**Locating a target volume per atom within a set of crystals of two elements**

Among 14 crystals of two elements, we searched for one with a volume per atom of 14.56 Å³, within 0.50 Å³, calculating one candidate at a time with VASP 6.6.1 at the HSE06 level. The previously known mean atomic masses of the candidates are collected in the following table.

```
candidate,structure,mean atomic mass (u)
Mg2C3,Pnnm,16.9
CaF2,fluorite,26.0
WO3,P6/mmm,58.0
GeC,zinc blende,42.3
CdF2,fluorite,50.1
Au2S,Pn-3m,142.0
PbF2,fluorite,81.7
GaO,Immm,42.9
HgTe,wurtzite,164.1
CN,Pnnm,13.0
SiO2,P2_1,20.0
CuAg,CsCl type,85.7
SiS2,I-42d,30.7
ZnO,P6_3/mmc,40.7
```

In earlier results for crystals of two elements, crystals with a higher mean atomic mass mostly had a larger volume per atom as well, which guides the selection here. We began with GaO, whose volume per atom comes out as 13.53 Å³. As the result is too low, CdF2 was taken next because of its higher mean atomic mass, 50.1 u, and it gives 13.36 Å³. The value for CdF2 departs further from the target, against the expected trend, so the mean atomic mass is evidently not the only factor. With the result below the target, we turned to WO3, whose mean atomic mass of 58.0 u is higher, and found 14.86 Å³. The search therefore ends with this crystal, which is the one that was sought.